Setting the density of V (bcc) by varying the share of V replaced by W

We ask at which share of V replaced by W the density of V (bcc) reaches 13.3 g/cm³, within 0.6 g/cm³. We answer this with PET-OMAD-S calculations in UPET 0.3.1. Calculations are available only at 0, 25, 50, 75 and 100 %.

At 75 %, the first calculation yields 16.6 g/cm³. This value is too high. One run does not show the direction, so we try 25 %. It gives 10.3 g/cm³. Fitting a straight line to the last two points gives roughly 49 %. The nearest setting we can use is 50 %. It returns 13.7 g/cm³. It matches 13.3 g/cm³ within the tolerance. The search ends after three runs.